# Target density of Si2GeC (P3m1): scan over biaxial strain in the (11-20) plane

We searched for the biaxial strain in the (11-20) plane that brought the density of Si2GeC (P3m1) to 3.812 g/cm³, within 0.005 g/cm³, using PBE calculations in VASP 6.6.1. Runs were limited to -0.8, 0, +0.8 and +1.6 %, and the answer was sought among these settings only.

Starting at 0 %, the calculation returned 3.773 g/cm³. So far the value had been too low. It is established that stretching a crystal usually lowers its density, so -0.8 % was chosen for the next run, and it gave 3.814 g/cm³.

This was close enough to the target, and we stopped the search at that point. By interpolating between the runs, we estimated that exactly 3.812 g/cm³ lay at about -0.761 %.